Using r2SCAN in VASP 6.6.1, I searched for the strain along [0001] under uniaxial stress at which the calculated band gap of Si7GeC8 (P3m1) equals 2.204 eV to within 0.009 eV. Calculations can be carried out only at the following settings: -1, 0, +1 and +2 %.

I began at 0 % and obtained 2.328 eV.
With the result above the target and no direction yet known, I tried +1 % next, which gave 2.267 eV.
From a linear estimate through the last two points, the target should lie at roughly +2.0 %. I chose +2 % as the nearest available setting, which gave 2.200 eV.
This lies within the tolerance around the target of 2.204 eV, so I ended the search after three runs.